This entry searches for the thickness of a film with (110) faces at which the work function of TiNiCu (I4mm) is 4.818 eV, allowing 0.009 eV. LDA calculations in VASP 6.6.1 supply the values. Runs are possible only at the following settings: 4.3, 6.5, 8.7 and 10.8 Å.

At 8.7 Å the result is 4.792 eV.
This is below the target. To see how the value responds, I run at 6.5 Å as well and get 4.752 eV.
That moved away from the target. Going the other way, to 10.8 Å, gives 4.818 eV.
That is close enough to the target of 4.818 eV, and the search stops after three runs.